## Finding the biaxial strain in the (100) plane that gives TiTaGe2 (Pmm2) a chosen in-plane stress

At which biaxial strain in the (100) plane does the in-plane stress of TiTaGe2 (Pmm2) reach -1.25 GPa within 0.30 GPa? Determined by calculations with MACE-MPA-0 in MACE 0.3.16. Calculations can be run at -2, -1, +1 and +2 % and at no other settings.

At -2 %: -1.94 GPa. The value so far is too low. Since more stretching needs more tensile stress, the next setting is -1 %, which gives -1.26 GPa. That matches -1.25 GPa within tolerance, and the search stops here, after two runs.